We are given 10 crystals that contain magnesium. We look for one whose effective electron mass equals 0.27 mₑ to within 0.01 mₑ. Each candidate is calculated separately with LDA in SIESTA 5.4.2. The geometries used here come from an earlier relaxation with PBE.

The table lists the band gap of each candidate. These values come from earlier calculations.

| candidate | band gap (eV) |
|---|---|
| Mg2Cd3HgTe6 (Cm) | 0.696 |
| Mg3Cd3Te5S (P31m) | 1.148 |
| Mg4Te2SeS (Imm2) | 0.834 |
| MgZnSi2O6 (R3) | 4.345 |
| MgCd3HgTe5 (Imm2) | 0.422 |
| MgZn2O3 (Cm) | 1.487 |
| Mg4ScNbO8 (I-4) | 3.377 |
| Mg3PN (Pnma) | 1.562 |
| Mg3CdO4 (P-4m2) | 1.644 |
| MgHfO3 (P4/mbm) | 1.923 |

We can use a trend found in earlier results for crystals that contain magnesium. In these crystals, the effective electron mass is mostly larger where the band gap is larger. That guides our choice. A first calculation for MgCd3HgTe5 yields an effective electron mass of 0.04 mₑ. We are below the target. We therefore move to a larger band gap. The candidate MgHfO3 has 1.923 eV and gives 0.31 mₑ. We draw a straight line through the last two results. It reaches the target near a band gap of 1.701 eV. The closest candidate left is Mg3CdO4 (1.644 eV), which gives 0.29 mₑ. From the last two points, a straight line predicts a band gap of roughly 1.365 eV. The nearest remaining crystal is MgZn2O3, with 1.487 eV. It yields 0.22 mₑ. That value is too low. A larger band gap should help, so we try Mg3PN (1.562 eV). The result is 0.27 mₑ. This lies within the tolerance. The search therefore stops at this crystal.